### A crystal with a set Fermi velocity, sought among crystals that contain iron

Sought: which of 12 crystals that contain iron has a Fermi velocity of 2.691 ×10⁵ m/s, within 0.100 ×10⁵ m/s. The Fermi velocity is calculated with MS2 in VASP 6.6.1, one candidate at a time. Relaxation of the structures was done earlier, with PBE, a different method. The mean atomic mass of each candidate is already known and is listed below.

| candidate | mean atomic mass (u) |
|---|---|
| FeNi3 (Cu3Au type) | 57.98 |
| FeCo2 (P-3m1) | 57.90 |
| FeCoB2 (Amm2) | 34.10 |
| FePd2 (P-3m1) | 89.56 |
| FePt3 (Cu3Au type) | 160.27 |
| FeCuSe2 (P3m1) | 69.33 |
| FeNi (R-3m) | 57.27 |
| FeCo (CsCl type) | 57.39 |
| Mn2FeIr (Heusler) | 89.49 |
| FeCo3 (Cu3Au type) | 58.16 |
| FeNi (CsCl type) | 57.27 |
| FePt2 (P-3m1) | 148.67 |

The choice was guided by earlier results for crystals that contain iron: where the mean atomic mass is higher, the Fermi velocity is mostly higher as well.

First candidate: FeCo3. Result: 4.531 ×10⁵ m/s.

Above target, so the next candidate has a lower mean atomic mass: FeNi (R-3m) at 57.27 u, giving 3.558 ×10⁵ m/s.

To bring the result down, FeCoB2 is calculated next, with a lower mean atomic mass of 34.10 u. It gives 2.748 ×10⁵ m/s.

This crystal matches the target, so the search is stopped. Total: three runs.